This section searches 14 crystals of two elements for a crystal with a shear modulus of 162.7 GPa, to within 6.0 GPa. Each candidate in turn is calculated in CP2K with PBE.

As a starting point, the mean nearest-neighbour distance of each candidate is taken from earlier calculations and shown in the table.

```
candidate    structure  mean nearest-neighbour distance (Å)
ReW               Cmmm                                 2.71
Ge7Sn             P3m1                                 2.53
SiC          NiAs type                                 2.03
PdS           P4_2/mmc                                 2.36
ZrC        zinc blende                                 2.21
CrN             I4/mmm                                 2.07
HfRu         CsCl type                                 2.81
CdS        zinc blende                                 2.57
AlN           wurtzite                                 1.90
GeC          rock salt                                 2.21
Pd3Ru       Cu3Au type                                 2.77
TlI          CsCl type                                 3.73
YBr3         ReO3 type                                 2.79
YTl          CsCl type                                 3.29
```

Within crystals of two elements, earlier results show the shear modulus mostly falling as the mean nearest-neighbour distance rises, so that a larger mean nearest-neighbour distance points to a lower shear modulus. This guides the selection. We begin with PdS, which gives 20.5 GPa. Below the target as it is, this result calls for a crystal with a smaller mean nearest-neighbour distance. The choice falls on SiC, with 2.03 Å, which gives 166.3 GPa. The crystal sought is therefore this one, found within the tolerance of the target after two runs.